## GaInN2 (R3m): setting the density by share of Ga replaced by Al

We want to know at what share of Ga replaced by Al the density of GaInN2 (R3m) comes to 5.848 g/cm³, give or take 0.060 g/cm³. To find out, we run PBEsol in Quantum ESPRESSO. Runs can only be done at the following settings: 0, 33.3, 66.7 and 100 %.

We start at 0 % and get 6.574 g/cm³. The first run used the setting at one end of the range, and its result was already too high. That leaves only the settings on one side, so the next run uses 33.3 %, which gives 6.215 g/cm³. The linear estimate from the last two runs is about 67 %. At 66.7 %, the nearest available setting, we get 5.845 g/cm³. This is within the tolerance of the target, so the search stops here.